Search among films that contain cobalt for a set net spin moment per atom

Among 9 films that contain cobalt, we look for a net spin moment per atom of 1.061 μB within 0.030 μB, calculating one candidate after another with vdW-DF2 in SIESTA. Before these calculations, all structures were relaxed with a different method, PBEsol.

Below is the density of states near the Fermi level of each candidate, as obtained in earlier calculations.

```json
[
  {"candidate": "CoNiPd(11-20)", "crystal structure": "P3m1", "film": "6.5 Å", "DOS within 0.2 eV of the Fermi level (states/eV per atom)": 1.1},
  {"candidate": "Co2Ni3(0001)", "crystal structure": "–", "film": "10 Å, Co at the surface", "DOS within 0.2 eV of the Fermi level (states/eV per atom)": 1.4},
  {"candidate": "MnCo2Si(110)", "crystal structure": "Heusler", "film": "7.9 Å", "DOS within 0.2 eV of the Fermi level (states/eV per atom)": 0.7},
  {"candidate": "Co4Ni(100)", "crystal structure": "C2/m", "film": "10.6 Å", "DOS within 0.2 eV of the Fermi level (states/eV per atom)": 1.1},
  {"candidate": "CoRh(10-10)", "crystal structure": "NiAs type", "film": "4.5 Å", "DOS within 0.2 eV of the Fermi level (states/eV per atom)": 1.4},
  {"candidate": "Co3Ni2Ru(11-20)", "crystal structure": "P3m1", "film": "7.6 Å", "DOS within 0.2 eV of the Fermi level (states/eV per atom)": 1.4},
  {"candidate": "Co2Ni(0001)", "crystal structure": "CdI2 type", "film": "18.0 Å", "DOS within 0.2 eV of the Fermi level (states/eV per atom)": 1.1},
  {"candidate": "Mn2CoPd(110)", "crystal structure": "P4/mmm", "film": "8.3 Å", "DOS within 0.2 eV of the Fermi level (states/eV per atom)": 0.9},
  {"candidate": "Fe2CoNi(110)", "crystal structure": "Pmmm", "film": "4.0 Å", "DOS within 0.2 eV of the Fermi level (states/eV per atom)": 1.0}
]
```

In earlier results for films that contain cobalt, the density of states near the Fermi level and the net spin moment per atom mostly moved in opposite directions, with a higher density of states near the Fermi level matching a smaller net spin moment per atom. This informs which candidate comes next. The calculation for Fe2CoNi(110), the first candidate, yields a net spin moment per atom of 1.948 μB. Too high. The next choice is Co2Ni3(0001), whose density of states near the Fermi level of 1.4 states/eV per atom is higher, and its result is 1.074 μB. That meets the target of 1.061 μB within the tolerance. The search ends here, after two runs.